## Selecting from point defects in crystals that contain mercury by change in volume per atom

We searched 11 point defects in crystals that contain mercury for one with a change in volume per atom of 1.36 %, within 0.20 %. Each candidate was calculated in turn with MACE-MPA-0+D3(BJ) in MACE 0.3.16.

For each candidate, the distance to the site's neighbours is known from earlier calculations, as shown in the following table.

```
candidate    crystal structure                                                             defect  mean distance to neighbours (Å)
GaHgSbTe                   R3m                                                             25% Se                           2.6773
CdHgBr4                  P-4m2  Al-doped, +2% biaxial strain in the (001) plane, cell of 24 atoms                           2.3467
HgPbO3                    R-3c                                                            8.33% N                           2.2208
HgO                       Pnma                                          N-doped, cell of 32 atoms                           2.0822
Cd4Hg2SeS5                P3m1                                         Al-doped, cell of 36 atoms                           2.3707
ZnHgS2                      Cm                                                           16.7% Al                           2.2661
Zn4HgTe5                   R3m                                                             25% Al                           2.6671
Zn3HgTe2S2                  Cm                                                           12.5% Br                           2.7327
Cd5HgTe4Se2               P3m1                                          I-doped, cell of 36 atoms                           3.1388
CdHgI4                   P-4m2                                                           6.25% Te                           2.7569
HgZnTe2                    R3m                                         In-doped, cell of 28 atoms                           2.8553
```

The choice of candidates followed a trend from earlier results for point defects in crystals that contain mercury. In these, the distance to the site's neighbours and the change in volume per atom mostly rise together.

The first candidate is Al-doped Cd4Hg2SeS5. Its change in volume per atom is -1.34 %. To raise the result, we chose In-doped HgZnTe2, whose distance to the site's neighbours is larger (2.8553 Å). This gives 1.61 %. A straight line through the last two results points to a distance to the site's neighbours near 2.8142 Å. The nearest candidate left is CdHgI4 with 6.25% Te (2.7569 Å), and it gives 1.27 %. This is the crystal that was sought.